Our goal is a crystal with a maximum instantaneous d-shell moment of 3.5 μB, allowing 0.1 μB either way. There are 12 crystals of the Cu3Au type to choose from, and each calculation, done with PBEsol+DMFT in w2dynamics, covers one of them. The structures used here were relaxed beforehand with PBEsol. The DMFT results are for the paramagnetic state at 600 K.

We start from the maximum lasting d-shell moment of the candidates, which earlier calculations provide:

| candidate | max. lasting moment of a d shell (μB) |
|---|---|
| AlCo3 | 0.560 |
| Mn3Pt | 1.418 |
| TiFe3 | 0.890 |
| NbFe3 | 0.766 |
| Ni3Ge | 0.084 |
| Fe3Sn | 1.764 |
| Co3Pt | 0.904 |
| FeNi3 | 2.514 |
| MnNi3 | 3.337 |
| Mn3Ga | 1.858 |
| CrPd3 | 4.143 |
| Co3Rh | 0.736 |

This trend holds for crystals of the Cu3Au type in earlier results: a larger maximum lasting d-shell moment mostly comes with a larger maximum instantaneous d-shell moment. It helps us decide which candidate to try. The first candidate is Mn3Ga. Its maximum instantaneous d-shell moment comes out as 2.6 μB. Being below the target, the result points to a larger maximum lasting d-shell moment. For FeNi3 (maximum lasting d-shell moment 2.514 μB), the calculation gave 2.7 μB. This is too low, so a crystal with a larger maximum lasting d-shell moment is chosen next: MnNi3, with a maximum lasting d-shell moment of 3.337 μB. It gives 3.5 μB. This crystal fits the target, and the search is done.